At what biaxial strain in the (111) plane does MnNi2Sn (Heusler) reach a maximum atomic spin moment of 3.489 μB, within 0.005 μB? I addressed this with a series of PBEsol calculations in VASP. Calculations can be carried out only at the following settings: -1.6, -0.8, 0, +0.8 and +1.6 %.

I began at 0 % and obtained 3.464 μB. With the result below the target and no direction yet known, I tried -0.8 % next, which gave 3.441 μB. A straight line through the last two runs reaches the target at about +0.87 %. The nearest available setting is +0.8 %, which gave 3.488 μB. This lies within the tolerance around the target of 3.489 μB, so I ended the search after three runs.